Matching a wanted effective electron mass among crystals that contain scandium

Candidate by candidate, PBE calculations in SIESTA test 10 crystals that contain scandium for an effective electron mass within 0.020 mₑ of 0.755 mₑ. Earlier calculations already give the band gap of each candidate, listed below.

```
candidate   structure  band gap (eV)
ScH2F          P4/mmm           2.22
YScAlN3          P3m1           0.35
LaScAl2O6       P-3m1           3.47
LaScO3         P2_1/m           3.91
YScInN3          Imm2           1.15
ScAl2InN4        P3m1           1.55
ScBiN2           C2/m           0.42
Sc2Ga2SiO8       C2/m           2.96
YScAl2O6        P-3m1           3.82
Lu2ScAlO6      P4/mmm           2.63
```

Earlier results for crystals that contain scandium show that those with a larger band gap mostly have a larger effective electron mass as well. This trend guides the choice of candidates.

For ScAl2InN4, the first candidate, the calculation returns 0.277 mₑ. Since the value lies below the target, we choose LaScO3 for its larger band gap, 3.91 eV. Its result is 0.764 mₑ. This is the crystal the search is after, found after two runs.